## Finding the biaxial strain in the (001) plane at which Na2CaOF2 (P4/mmm) reaches the wanted maximum zone-centre phonon frequency without LO shift

Goal: the biaxial strain in the (001) plane at which the maximum zone-centre phonon frequency without LO shift of Na2CaOF2 (P4/mmm) reaches 393.0 cm⁻¹, within 0.6 cm⁻¹. Calculations with PBEsol in VASP answer this. Runs are possible only at -1, -0.5, 0, +0.5 and +1 %.

At 0 %, the first run gives 398.9 cm⁻¹. This is too high, and one run does not show which way to go, so a second run follows at -1 %. It gives 392.6 cm⁻¹. The target, 393.0 cm⁻¹, is met within tolerance. Search complete. Between the runs, linear interpolation places exactly 393.0 cm⁻¹ at about -0.937 %.